Among 11 point defects in crystals that contain bismuth, we search for a maximum gap near the Fermi level of 0.750 eV, with a tolerance of 0.030 eV. The maximum gap near the Fermi level is calculated for one candidate after another, with PBEsol in GPAW. We already have the distance to the site's neighbours for each candidate from earlier calculations. Here they are.

| candidate | crystal structure | defect | mean distance to neighbours (Å) |
|---|---|---|---|
| ZnBi2Se4 | – | 25% As, sheet | 2.63 |
| GeBiSbTe4 | – | Hf-doped, sheet, cell of 28 atoms | 2.89 |
| Bi2Sb2Te5Se | – | 20% As, sheet | 2.77 |
| SnBi2Te4 | – | 25% I, sheet | 3.40 |
| BiSbTe3 | – | Si-doped, sheet, cell of 30 atoms | 2.82 |
| Bi2Te3 | – | 25% Si, sheet | 2.85 |
| Cs2AgBiF6 | Fm-3m | Zn-doped, cell of 40 atoms | 2.32 |
| Na3BiSe4 | I-43m | Sb-doped, cell of 32 atoms | 2.50 |
| BiSbTeSe2 | – | Cl-doped, sheet, cell of 20 atoms | 2.90 |
| SnBiSbSe4 | – | Cd-doped, sheet, cell of 28 atoms | 2.89 |
| BiSb3Te5Se | – | 20% P, sheet | 2.64 |

Earlier results for point defects in crystals that contain bismuth show a trend. Those with a larger distance to the site's neighbours mostly have a smaller maximum gap near the Fermi level. I used this to choose the next candidate.

1. We start with Sb-doped Na3BiSe4. The result is 1.116 eV.
2. This is too high. So we pick a crystal with a larger distance to the site's neighbours: Si-doped BiSbTe3, with 2.82 Å. It gives 0.207 eV.
3. We draw a straight line through the last two results. It meets the target at a distance to the site's neighbours of about 2.63 Å. The nearest remaining crystal is ZnBi2Se4 with 25% As (2.63 Å). Its result is 0.761 eV.

It meets the target within the tolerance. The search needed three runs to find this crystal.